**Which of the crystals of two elements has the wanted effective hole mass**

Which of 11 crystals of two elements has an effective hole mass of 0.370 mₑ, within 0.020 mₑ? Candidates are calculated one by one with PBE+D3(BJ) in ABINIT.

Known from earlier calculations, the band gap values of the candidates are as follows.

```
candidate	band gap (eV)
SiC7 (P-43m)	2.70
MgO (rock salt)	4.81
MgI2 (CdI2 type)	3.49
SrSe (rock salt)	2.17
TeSe5 (C2)	0.34
GeC (P6_3/mmc)	1.00
GeC7 (P-43m)	2.45
SiC (P6_3/mmc)	1.01
SnC7 (P-43m)	1.44
CaS (rock salt)	2.27
BeO (wurtzite)	7.72
```

The choice rests on earlier results for crystals of two elements. There, the effective hole mass is mostly larger where the band gap is larger.

Starting with CaS gives 0.489 mₑ. Too high. A crystal with a smaller band gap comes next: SnC7, at 1.44 eV. It gives 0.370 mₑ. Done in two runs: this crystal is the one that was looked for.